Among 13 crystals of three elements, we seek one whose maximum lasting d-shell moment is 1.7 μB, to within 0.1 μB. Runs in w2dynamics 1.1.5 on the bands of Quantum ESPRESSO 7.5 with PBEsol+DMFT give the maximum lasting d-shell moment candidate by candidate. These calculations use structures relaxed earlier with r2SCAN. The DMFT results are for the paramagnetic state at 600 K. From earlier calculations, the candidates have the following maximum instantaneous d-shell moments:

```
candidate  structure  max. instantaneous moment of a d shell (μB)
CoNiO2          R-3m                                         1.09
CoIr2Sn3        Cmmm                                         1.40
Fe2NiSe4        C2/m                                         2.50
Al3GaRu2          C2                                         1.42
MgNbPt2       P4/mmm                                         1.73
TiTaSi2       Pmc2_1                                         1.63
CoNi2Pt12       I4/m                                         1.93
BaCr3O4         Cmmm                                         3.92
NaMoF6         Fm-3m                                         1.48
ZrTiSi        P4/nmm                                         1.66
Mo3AsP2        P-62c                                         1.73
Ta2NiO6     P4_2/mnm                                         1.90
TiSiS4      I4_1/amd                                         1.48
```

Earlier results for crystals of three elements show a trend: the maximum instantaneous d-shell moments and maximum lasting d-shell moments mostly rise together. This trend steers the choice of the next candidate. The first calculation treats CoNiO2 and yields 0.5 μB. The value is too low. Next comes MgNbPt2, with a larger maximum instantaneous d-shell moment of 1.73 μB, and it gives 0.1 μB. Contrary to the guide, the result for MgNbPt2 drifts from the target. The maximum instantaneous d-shell moment is only part of the picture. Since the value is too low, we choose Fe2NiSe4, whose maximum instantaneous d-shell moment is larger at 2.50 μB. Its result is 2.0 μB. The result exceeds the target. We move to a smaller maximum instantaneous d-shell moment and pick CoNi2Pt12 (1.93 μB), which gives 1.7 μB. This crystal is the one the search looks for, and the search ends after four runs.